The density of AlGa2N3 (P3m1) is to be brought to 5.13 g/cm³, within 0.01 g/cm³, by a suitable choice of biaxial strain in the (0001) plane. The calculations use PET-MAD-S 1.6 in UPET. For this question the available settings are 0, +1, +2 and +3 %. No other values can be computed.

The result of the first run, at 0 %, is 5.21 g/cm³.

Here the value is too high, and stretching a crystal usually lowers its density. This points to +1 % as the next setting, which yields 5.13 g/cm³.

This meets the target of 5.13 g/cm³ within the tolerance, and no further runs are needed.